At which biaxial strain in the (0001) plane does the mean nearest-neighbour distance of W3MoTe2Se6 (P3m1) come to 2.5635 Å? The tolerance is 0.0009 Å. To answer this, I ran LDA calculations in SIESTA. We were limited to runs at -1.5, -0.75, 0, +0.75 and +1.5 %.

At 0 %, the first run gives 2.5665 Å. So far the result is too high. Since stretching a crystal usually moves its atoms apart, the next setting should be -1.5 %. The run with -1.5 % gives 2.5578 Å. The last two runs define a straight line. This line reaches the target at roughly -0.52 %. The run at the nearest setting, -0.75 %, gives 2.5619 Å. No setting meets the target of 2.5635 Å. It falls between the results for -0.75 % and 0 %, which are neighbours. Both results miss the tolerance. The best choice is -0.75 %, which gives 2.5619 Å. Linear interpolation puts the target at about -0.49 %.